The aim was to find the pressure at which the Fermi velocity of Rh (fcc) reached 6.378 ×10⁵ m/s, within 0.020 ×10⁵ m/s. Calculations with PBE in FLEUR were used. The calculations used structures relaxed beforehand with PBEsol. Runs were possible only at 0, 5, 10 and 15 GPa.

A first calculation at 15 GPa returned 6.636 ×10⁵ m/s. An initial value above the target, obtained at the limit of the range, left settings on only one side to try. Next was 5 GPa: 6.369 ×10⁵ m/s.

As this lay within the tolerance, the search stopped here, having used two runs. By interpolation, the exact target of 6.378 ×10⁵ m/s lay at about 5.34 GPa.